Screening crystals with the zinc-blende structure for a target maximum zone-centre phonon frequency without LO shift

Target: a maximum zone-centre phonon frequency without LO shift of 226.4 cm⁻¹, within 20.0 cm⁻¹, among 8 crystals with the zinc-blende structure. Each candidate is calculated in turn using SCAN in VASP. Earlier calculations give the following mean nearest-neighbour distance for each candidate.

<table>
<tr><th>candidate</th><th>mean nearest-neighbour distance (Å)</th></tr>
<tr><td>AlSb</td><td>2.673</td></tr>
<tr><td>SiC</td><td>1.885</td></tr>
<tr><td>InP</td><td>2.549</td></tr>
<tr><td>GeSn</td><td>2.655</td></tr>
<tr><td>CdS</td><td>2.537</td></tr>
<tr><td>GaP</td><td>2.362</td></tr>
<tr><td>GaAs</td><td>2.453</td></tr>
<tr><td>BP</td><td>1.959</td></tr>
</table>

The choice is guided by earlier results for crystals with the zinc-blende structure: where the mean nearest-neighbour distance is larger, the maximum zone-centre phonon frequency without LO shift is mostly lower.

First comes GaAs. Its maximum zone-centre phonon frequency without LO shift is 262.8 cm⁻¹. That is too high. The next candidate has a larger mean nearest-neighbour distance: CdS (2.537 Å), which gives 219.5 cm⁻¹. This crystal is the one sought, and the search ends.